We look for a crystal with a formation energy of −1.42 eV/atom, allowing 0.10 eV/atom, among 8 crystals that contain zirconium. One candidate at a time is calculated with PBE in GPAW. For each candidate, the mean nearest-neighbour distance is already known from previous calculations:

| candidate | structure | mean nearest-neighbour distance (Å) |
|---|---|---|
| Zr2TiNbSi4 | Pm | 2.5498 |
| Ba2ZrHfO6 | Fm-3m | 2.2831 |
| Zr3HfN4 | Pm-3m | 2.2880 |
| ZrTeO4 | Cmmm | 2.1272 |
| Zr3Ta3Sb4 | Amm2 | 2.8754 |
| ZrHf4C2N3 | Imm2 | 2.2712 |
| ZrHf3O8 | C2/c | 2.0749 |
| SrZr2PbO6 | I-42m | 2.2121 |

For crystals that contain zirconium, previous results suggest a simple guide: where the mean nearest-neighbour distance is larger, the formation energy is mostly higher as well. The candidates are picked with this in mind. For ZrTeO4, the first candidate, the calculated formation energy is −2.09 eV/atom. Because this is too low, we try ZrHf4C2N3, which has a larger mean nearest-neighbour distance (2.2712 Å), and obtain −1.45 eV/atom. This is close enough to −1.42 eV/atom, so this crystal is the answer to the search.